Finding the biaxial strain in the (0001) plane at which SiO2 (P6_422) reaches a set minimum direct gap

The task is to find the biaxial strain in the (0001) plane at which SiO2 (P6_422) has a minimum direct gap of 6.33 eV, within 0.01 eV. The runs use r2SCAN+rVV10 in VASP. At settings other than -2.4, -1.6, -0.8 and 0 %, no runs are possible.

At 0 %, the first run gives 6.37 eV.

At the outermost setting the value was already too high. The remaining settings therefore all lie on one side, and −0.8 % comes next, giving 6.33 eV. Here the result meets the target of 6.33 eV within the tolerance, and the search is finished.